Tuning the in-plane stress of NiP2 (C2/c) by biaxial strain in the (100) plane

Target: an in-plane stress of -3.9 GPa for NiP2 (C2/c), within 0.7 GPa. Setting: biaxial strain in the (100) plane. Method: PBEsol in VASP 6.6.1. Calculations are available only at -1.6, -0.8, +0.8 and +1.6 %.

At +0.8 %, the result is 3.3 GPa. So far the value is too high. The next setting is -1.6 %, chosen because more stretching needs more tensile stress. It gives -7.2 GPa. The last two runs suggest, by a straight line, about -0.85 %. The closest setting we can use is -0.8 %. It yields -3.5 GPa. The tolerance is met, and the search ends here.